Problem: at which biaxial strain in the (001) plane does the maximum atomic spin moment of MnCuO2 (P-1) reach 3.14 μB, to within 0.01 μB? We answer this with PBEsol calculations in Quantum ESPRESSO 7.5. Keep in mind that calculations are available only at 0, +1.5, +3 and +4.5 %, so the answer has to be one of these settings.

The first run, at 0 %, gives 3.06 μB. A value that is too low at an extreme setting leaves only one direction open. Accordingly, +3 % was examined next, and it gave 3.11 μB. Drawing a straight line through the last two results, we expect the target at about +4.8 %. The nearest setting we can use is +4.5 %, and it gives 3.14 μB. That is close enough to the target of 3.14 μB, and the search ends after three runs.

To close, the table shows all runs in the order in which they were made.

```
strain (%)  max. spin moment of an atom (μB)
0                                       3.06
3                                       3.11
4.5                                     3.14
```